The question was at which biaxial strain in the (001) plane the maximum zone-centre phonon frequency without LO shift of SiGe (Imm2) reached 498 cm⁻¹, within 2 cm⁻¹. It was answered with Tersoff calculations in LAMMPS. Runs were available for -2, -1, 0, +1 and +2 %, and only for these.

A first run was made at 0 %. It gave 508 cm⁻¹. A second run was made at -1 %, because the value was too high and one run did not show the direction. This run gave 519 cm⁻¹. The straight line through the last two points crossed the target at about +0.9 %. At +1 %, the nearest setting, the result was 497 cm⁻¹. This was within the tolerance, and the search ended after three runs.